The question was which strain along [0001] under uniaxial stress brings the volume per atom of YSc2In2N5 (R3m) to 12.401 Å³, give or take 0.007 Å³. I answered it with PBEsol runs in VASP 6.6.1. We can only run it at 0, +0.5, +1 and +1.5 %.

The first run, at +1.5 %, gave 12.463 Å³. We are too high at this point. It is known that stretching a crystal usually gives it more volume. That points to +0.5 %, which gives 12.388 Å³. The target lies between the results at +0.5 % and +1.5 %. So I tried +1 %, which lies between them. It gave 12.425 Å³. I could not reach 12.401 Å³. The neighbouring settings +0.5 % and +1 % bracket it, but both results are outside the tolerance. +0.5 % is closest, with 12.388 Å³. A straight line between them crosses the target near +0.68 %.